I search for the pressure that brings the volume per atom of AlGaO3 (R3c) to 9.12 Å³ ± 0.02 Å³, calculating with MACE-MPA-0 in MACE 0.3.16. Available settings: 0, 2.5, 5 and 10 GPa. Calculations at other settings are not possible.

The first run, at 0 GPa, gives 9.31 Å³.

So far the result is too high. Because pressure lowers the volume per atom, the next run used 5 GPa. It gives 9.11 Å³. It matches the target of 9.12 Å³ within the tolerance. Search complete.